This section searches 16 crystals that contain silicon for a density of 7.1 g/cm³ within 0.2 g/cm³. Each candidate is calculated in turn with PET-OMat-S in UPET.

The table below lists the known mean atomic mass of every candidate.

```
candidate             mean atomic mass (u)
Ga2CdSiAs4 (I-42m)                      72
LiFe3Co3Si2Ge2 (R3m)                    50
CoPtRuSi6 (I4mm)                        58
Fe2Ni2Pd5Si (P4/mmm)                    79
TiTaSiC (R3m)                           67
ZrWSi4 (F222)                           65
Mg6SiSn2 (Immm)                         46
Al2SiO5 (Cmcm)                          20
Ni6Si5Ge (Pmm2)                         47
Cd2Au3Pd2Si3 (P2/m)                    111
NiPdSiGe (Pmc2_1)                       66
NbSiSnC (Cm)                            63
Si3Ge2PbC2 (Amm2)                       58
VSi2B (R3m)                             29
Fe4Si3Pb (R3)                           64
Hf3MoSi4 (Pm)                           93
```

Earlier results for crystals that contain silicon show that those with a higher mean atomic mass mostly have a higher density. This guides the choice of candidates.

The first candidate is Fe2Ni2Pd5Si, and its density comes out as 9.6 g/cm³. Since the result is too high, the next candidate has a lower mean atomic mass. We choose LiFe3Co3Si2Ge2 (50 u) and obtain 6.9 g/cm³. This crystal meets the target of 7.1 g/cm³, and the search stops.